The task is to identify which of 11 crystals that contain silicon has a density of 3.8 g/cm³ within 0.3 g/cm³. Candidates are calculated one after another with SevenNet-l3i5, using SevenNet. The table below summarizes the mean atomic mass of each candidate, which does not need to be calculated.

| candidate | structure | mean atomic mass (u) |
|---|---|---|
| Si3GeO8 | Pmmm | 23.74 |
| Ti3Mo3Si2C4 | P-3m1 | 44.64 |
| Ni3IrSi4 | Pmc2_1 | 60.08 |
| HfTiV2Si8 | Amm2 | 46.08 |
| InPt5Si | P4/mmm | 159.76 |
| TiSi | I-4m2 | 37.98 |
| Si3C | Cm | 24.07 |
| TaMoSiC | R3m | 79.25 |
| MoSiGe | F222 | 65.55 |
| TiSiO4 | Pmma | 23.32 |
| ZrSi2 | Fddd | 49.13 |

Among crystals that contain silicon, earlier results indicate that the density is mostly higher where the mean atomic mass is higher. This trend was used in selecting candidates. For MoSiGe, the first candidate, the density is calculated to be 7.4 g/cm³. With the result above the target, Si3C is selected next for its lower mean atomic mass of 24.07 u. This yields 2.6 g/cm³. Based on a straight line through the last two values, the target lies at a mean atomic mass of approximately 34.44 u. The closest candidate not yet calculated is TiSi, at 37.98 u, and its result is 4.0 g/cm³. The target is met by TiSi, which gives 4.0 g/cm³. In total, three runs were required.